Tuning the density of Li3Sb (Fm-3m) by share of Sb replaced by Bi

Looking for the share of Sb replaced by Bi that gives Li3Sb (Fm-3m) a density of 4.6 g/cm³ (within 0.1 g/cm³). Using PBEsol in GPAW. We can compute at 0, 33.3, 66.7 and 100 % and at no other settings.

Run 1, at 0 %, gives 3.4 g/cm³.

Too low at the first run, which sat at the edge of the settings. So we can only go one way. The next run uses 33.3 %. Result: 4.0 g/cm³.

By a straight line through the last two points, the target lies at about 67 %. The run at 66.7 %, the closest setting available, gives 4.6 g/cm³.

The result is within the tolerance. The search is finished after three runs.